## A search among crystals of space group I-4 for a chosen band gap

The task is to identify, from 8 crystals of space group I-4, a crystal whose band gap equals 3.355 eV within 0.100 eV. I proceed candidate by candidate, calculating the band gap with vdW-DF3-opt2 in Quantum ESPRESSO 7.5. The following table summarises the formation energy of each candidate, taken from calculations carried out earlier.

```
candidate,formation energy (eV/atom)
Mg2SiGeAs4,-0.2841
MgZnGaAgS4,-0.9075
Si5SnN8,-0.8812
ZrSi5N8,-1.1244
GaInCdSiAs4,-0.1631
Cd4TeSeS2,-0.5697
Si5GeN8,-0.9907
HfSi5N8,-1.1495
```

My choice is guided by earlier results for crystals of space group I-4, in which those with a higher formation energy mostly show a smaller band gap.

1. A first calculation, for Cd4TeSeS2, gives 0.527 eV.
2. As the value is too low, I went on to HfSi5N8, whose formation energy of -1.1495 eV/atom is lower. The calculation gives 3.392 eV.

With this, I have found the crystal sought. The search took two runs.